At which biaxial strain in the (0001) plane does the mean nearest-neighbour distance of Zn2GeSnO6 (R3) reach 1.989 Å, within 0.002 Å? PBE calculations in GPAW 26.7.0 are used to find out. Runs are available only at -2, -1, 0, +1 and +2 %.

The search starts at −1 %, where the value is 1.964 Å. Because stretching a crystal usually moves its atoms apart, a value that is too low calls for a move toward +1 %. That run gives 1.980 Å.

From the last two runs, a straight line places the target at roughly +2.1 %, so the nearest available setting, +2 %, is run next and gives 1.989 Å. The search is complete after three runs, since this value is within the tolerance.

For reference, the runs are listed below in the order performed.

| strain (%) | mean nearest-neighbour distance (Å) |
|---|---|
| −1 | 1.964 |
| 1 | 1.980 |
| 2 | 1.989 |